Among 14 crystals of space group P3, we looked for one with a band gap of 6.335 eV, allowing 0.100 eV, and evaluated the candidates one by one with r2SCAN in GPAW 26.7.0.

The table gives the known mean atomic mass of every candidate.

```
candidate	mean atomic mass (u)
Zr2HfW3N6	83.04
K2SnBiAsS6	61.20
WSi2GeO8	36.72
Si3CO8	18.69
Zn6Te4SeS	84.48
Si2Sb3AsO14	36.02
Ta3Mo3C2N	96.53
Si2SbAs3O14	31.33
HfSi2PbO8	47.49
Ta3Nb3C2N	95.51
Mg6Te4SeS	63.94
Ta2RuN3	84.17
Hf3Ta3C2N	124.04
Tl2SnBiAsS6	91.25
```

Since crystals of space group P3 with a higher mean atomic mass have mostly shown a smaller band gap in earlier results, the candidates are chosen with this in mind.

For Zr2HfW3N6, the first candidate, the band gap is 0.000 eV. Since the result is too low, we chose Si2SbAs3O14, whose mean atomic mass is lower at 31.33 u, and obtained 3.336 eV. The value is below the target, and the next candidate therefore has a lower mean atomic mass. For Si3CO8, with 18.69 u, the result is 6.392 eV. The target, 6.335 eV, is thus matched within the tolerance, and the search ends with this crystal after three runs.